We look for a crystal with an electron affinity of 3.88 eV, allowing 0.08 eV, among 9 films with (010) faces. One candidate at a time is calculated with PBEsol in Quantum ESPRESSO.

The following table collects the band gap of the candidates from earlier calculations.

```
candidate,crystal structure,film,band gap (eV)
Ga4InSb4P(010),Cm,4.3 Å,1.08
Ga3SbAsP(010),Imm2,4.1 Å,0.84
Al2BAs3(010),Imm2,17.1 Å,0.42
Ge4TeSeS2(010),Cm,5.9 Å,0.58
NbNO(010),P2_1/c,7.5 Å,0.85
Al2GaIn3As3P3(010),Cm,12.3 Å,1.07
SiO2(010),Cc,4.4 Å,5.46
LiYO2(010),P2_1/c,15.2 Å,3.04
AlGa3As3P(010),Cm,7.9 Å,0.99
```

Earlier data on films with (010) faces show a tendency that helps here. Those with a larger band gap mostly have a smaller electron affinity, and the next candidate is chosen accordingly.

1. For LiYO2(010), the first candidate, the calculated electron affinity is 1.52 eV.
2. Since the result lies below the target, we turn to a crystal with a smaller band gap. This is Al2BAs3(010), at 0.42 eV, and it gives 4.19 eV.
3. A linear estimate through the last two results gives a band gap of about 0.72 eV. Next is Ga3SbAsP(010), with 0.84 eV, the closest among the remaining candidates. The result is 3.92 eV.

This is close enough to 3.88 eV, so this crystal is the answer to the search.